The task is to find, among 15 crystals of four elements, one with a volume per atom of 12.7 Å³, to within 0.4 Å³. Each candidate is calculated separately with MACE-MPA-0 in MACE 0.3.16.

The following table gives the known mean atomic mass of every candidate.

```
candidate           mean atomic mass (u)
AgAuPdBi (R-3m)                   155.06
Al3Ga2InN6 (P3m1)                  34.94
Si3Sn2Pb2C3 (R3m)                  77.21
Sc3Zr3FeTe2 (Amm2)                 79.95
DyBi2ClO4 (P4/mmm)                 84.99
YBi2BrO4 (P4/mmm)                  81.35
Zn2FeRu3Si2 (I4mm)                 68.25
MgAg2SiO4 (I-4)                    41.52
HfTi2NbN4 (P2/m)                   52.89
GaIn5As3N3 (Cm)                    75.88
Nb3Si4Ge2C5 (Cm)                   42.60
BaCaPb2O6 (P4/mmm)                 68.78
LuYIn2O6 (Imm2)                    58.95
Y2AlSi2Pb (C2/m)                   78.03
Cs2SnI4Br2 (Imm2)                 116.88
```

For crystals of four elements, previous results suggest a simple guide: where the mean atomic mass is higher, the volume per atom is mostly larger as well. The candidates are picked with this in mind.

We begin with GaIn5As3N3. Its volume per atom comes out as 21.0 Å³. The value is too high. A lower mean atomic mass should help, so Nb3Si4Ge2C5 (42.60 u) is next. Its result is 12.7 Å³. The search ends with this crystal, after two runs.